# Selection of a crystal by transverse speed of sound from crystals that contain phosphorus

Which of 14 crystals that contain phosphorus has a transverse speed of sound of 3.329 km/s within 0.100 km/s is determined by PBEsol calculations in the unnamed code, one candidate at a time. Earlier calculations give the volume per atom of each candidate, listed below.

<table>
<tr><th>candidate</th><th>volume per atom (Å³)</th></tr>
<tr><td>Al2Ga2InP5 (Imm2)</td><td>21.2</td></tr>
<tr><td>GaIn2As2P (I-4m2)</td><td>25.3</td></tr>
<tr><td>GaIn3As2P2 (P-4m2)</td><td>25.3</td></tr>
<tr><td>RuP2 (Pnnm)</td><td>14.3</td></tr>
<tr><td>AlB4As2P3 (R3m)</td><td>13.9</td></tr>
<tr><td>Al3Ga3AsP5 (Cm)</td><td>20.7</td></tr>
<tr><td>Al2Ga4As3P3 (P3m1)</td><td>21.4</td></tr>
<tr><td>AlGaSbP (Pm)</td><td>24.3</td></tr>
<tr><td>AlIn5As2P4 (Cm)</td><td>25.3</td></tr>
<tr><td>Ba3Na3BiP2 (P-6)</td><td>30.3</td></tr>
<tr><td>Th2AsPTe2 (P-4m2)</td><td>25.9</td></tr>
<tr><td>Ga4In2As3P3 (P1)</td><td>23.0</td></tr>
<tr><td>AlGa3Sb3P (R3m)</td><td>26.4</td></tr>
<tr><td>TaAsP (C2/m)</td><td>16.5</td></tr>
</table>

The choice is guided by earlier results for crystals that contain phosphorus: where the volume per atom is larger, the transverse speed of sound is mostly lower.

The search begins with Ba3Na3BiP2, at 2.089 km/s. Since the value falls short of the target, Ga4In2As3P3 follows, with a smaller volume per atom (23.0 Å³) and a result of 2.847 km/s. The last two results, joined by a straight line, point to a volume per atom of about 18.4 Å³. The nearest candidate left is TaAsP (16.5 Å³), which gives 3.407 km/s. With the target of 3.329 km/s met within tolerance, this crystal ends the search. In total, three runs were made.